We look for a crystal with a formation energy of -2.2461 eV/atom within 0.1000 eV/atom among 10 crystals that contain zirconium. Each candidate gets its own PBE calculation in VASP. The table below lists the mean nearest-neighbour distance for each candidate, taken from earlier calculations.

\begin{tabular}{lrr}
\hline
candidate & structure & mean nearest-neighbour distance (Å) \\
\hline
CaZrAu2Sn2 & R3m & 2.82 \\
ZrSi4Ge5 & R3m & 2.45 \\
Zr3NbC4 & R-3m & 2.31 \\
Ca2ZrPbO6 & Fm-3m & 2.24 \\
KZrTiBiO6 & Cm & 2.02 \\
Zr3HfS8 & C2/m & 2.61 \\
ZrCd2 & cubic Laves & 3.01 \\
Sr2CaZr2O7 & I4mm & 2.18 \\
ZrTi3O8 & P1 & 1.93 \\
ZrMo3N4 & P2/m & 2.19 \\
\hline
\end{tabular}

Earlier results on crystals that contain zirconium guide the search. In that group, crystals whose mean nearest-neighbour distance is larger mostly have a higher formation energy.

First we compute KZrTiBiO6 and find a formation energy of -2.4936 eV/atom.

Since the value is too low, we choose Sr2CaZr2O7, with a larger mean nearest-neighbour distance of 2.18 Å, and obtain -3.1735 eV/atom.

With Sr2CaZr2O7, the value moves the wrong way, which shows that the mean nearest-neighbour distance is not the only factor. We keep searching. We need a larger mean nearest-neighbour distance and take ZrSi4Ge5, with 2.45 Å. It returns 0.1296 eV/atom.

A straight line through the last two results places the target at a mean nearest-neighbour distance of about 2.26 Å. Among the remaining candidates, Ca2ZrPbO6 comes nearest, with 2.24 Å, and gives -2.3148 eV/atom.

This meets the target -2.2461 eV/atom, so this crystal is the one we look for. The search ends after four runs.